Question: which of 15 crystals of space group I-4 has a volume per atom of 18.04 Å³, within 0.90 Å³? The volume per atom is calculated with PBE in Quantum ESPRESSO 7.5, one candidate at a time. Already known for every candidate is its mean atomic mass:

```
candidate	mean atomic mass (u)
Si9Pb	46.0
Mg2SiSnN4	31.4
NaLiB2O4	14.4
LiMnAsO4	28.7
In2CdSe4	94.0
LuTaSi2O8	45.0
CrAsO4	31.8
LuYV2O8	41.1
GeSnSe4	84.5
ScTi2TaO8	37.5
LiMnPO4	22.4
Si5GeN8	23.2
SrCaZrTiO6	36.3
ZnIn2Te4	115.1
CaMgWMoO8	39.3
```

For crystals of space group I-4, a higher mean atomic mass has mostly gone with a larger volume per atom in earlier results, and the choice follows this.

1. First candidate: Si9Pb, with 21.97 Å³.
2. The value exceeds the target, so the choice moves to a lower mean atomic mass. CrAsO4 (31.8 u) gives 17.58 Å³.

With this result the target 18.04 Å³ is met, and this crystal is the answer.